The task is to find, among 9 crystals that contain lanthanum, a crystal whose elastic constant C11 is 158.68 GPa, within 5.00 GPa. Each candidate is calculated in turn with PBEsol as implemented in CP2K.

The table below lists the formation energy of the candidates, as obtained in earlier calculations.

| candidate | formation energy (eV/atom) |
|---|---|
| LaLuO3 (P-6m2) | −3.235 |
| LaScO3 (P-6m2) | −3.202 |
| LaIrPb3 (I4mm) | −0.079 |
| LaSe (rock salt) | −1.985 |
| LaS (rock salt) | −2.242 |
| Ca3La3Cd2 (R-3m) | −0.072 |
| LaLuO3 (P3m1) | −3.441 |
| LaTe (rock salt) | −1.560 |
| La3YN (Pm-3m) | −0.527 |

In crystals that contain lanthanum, as earlier results show, those with a higher formation energy mostly have a lower elastic constant C11. The search is directed accordingly.

The search begins with LaS. Its elastic constant C11 is 221.53 GPa.

Because this is too high, the search moves to La3YN, a crystal with a higher formation energy of −0.527 eV/atom. Its result is 90.06 GPa.

A straight line through the last two results puts the target at a formation energy of about −1.422 eV/atom. Of the crystals left, LaTe comes nearest, with −1.560 eV/atom, and gives 161.42 GPa.

This crystal matches the target of 158.68 GPa within the tolerance and is the one that was looked for.